# Finding the thickness of a film with (110) faces at which Cs2SnCl6 (Fm-3m) has the required mean nearest-neighbour distance

At which thickness of a film with (110) faces does the mean nearest-neighbour distance of Cs2SnCl6 (Fm-3m) reach 2.679 Å, within 0.001 Å? This is answered with PBEsol calculations in VASP. The accessible settings are limited to 3.7, 7.3, 11 and 14.6 Å, and no intermediate values can be run.

The first run, at 14.6 Å, gives 2.696 Å.

With the first run at the end of the available range and its result too high, all remaining candidates lie on one side. 7.3 Å is tried next and gives 2.679 Å. Here the result falls within the tolerance, which concludes the search.